Target electron affinity of SnSe (Pnma): determination of the required number of layers

At which number of layers does the electron affinity of SnSe (Pnma) come to 3.53 eV, within 0.02 eV? This is answered by r2SCAN calculations carried out in VASP. Prior to these calculations, the structures had been relaxed with rev-vdW-DF2. The settings available for runs are limited to 1, 2, 3 and 4 layers.

The calculation at 1 layer yields 3.28 eV.

A result below the target was obtained at the very first setting, which lay at one end of the range. Only one direction was therefore left open, and 3 layers was run next, giving 3.52 eV.

With this, 3.53 eV is matched within the tolerance after two runs, and the search is closed.